The goal is the pressure at which CsLiZnF4 (P4/mmm) has a lattice parameter c of 6.56 Å, to within 0.02 Å. Runs use PBE+D3 in SIESTA 5.4.2. Only the settings 0, 2, 4, 6 and 8 GPa are available for runs.

A first run at 0 GPa yields 6.84 Å.

Pressure usually shortens the lattice parameters. With the value so far too high, the search continues at 2 GPa, which yields 6.69 Å.

From a linear estimate the target lies at about 3.7 GPa. Running at the nearest setting, 4 GPa, yields 6.56 Å.

This is within the tolerance, so the search ends.